Suppose we need a crystal with a band gap of 7.17 eV, within 0.20 eV, from a set of 11 crystals of three elements. Calculations with HSE06@PBE in GPAW 26.7.0 are done for one candidate after another. The crystal structures had been relaxed beforehand with PBE.

The candidates and their known mean atomic mass are these:

```
candidate	structure	mean atomic mass (u)
Al2AsP	R3m	40.0
Ga2InN3	Imm2	49.4
Al2InP3	Pmm2	43.6
K2GeAs2	Ibam	60.1
MgGeO2	Pm	32.2
MgCd2Te3	P3m1	105.3
Li2CO3	P6_3/m	12.3
MgBe3O4	Cm	14.4
Ga6P5N	C222	48.9
HgAl2Se4	spinel	81.5
Ba2HfO4	I4/mmm	73.9
```

The choice is guided by a trend seen in earlier results for crystals of three elements: a higher mean atomic mass mostly comes with a smaller band gap. The first candidate is Ga2InN3, and its band gap comes out as 1.62 eV. This is too low, so we turn to a crystal with a lower mean atomic mass: Li2CO3, with 12.3 u. It gives 7.09 eV. That settles the search: this crystal is the one that was looked for.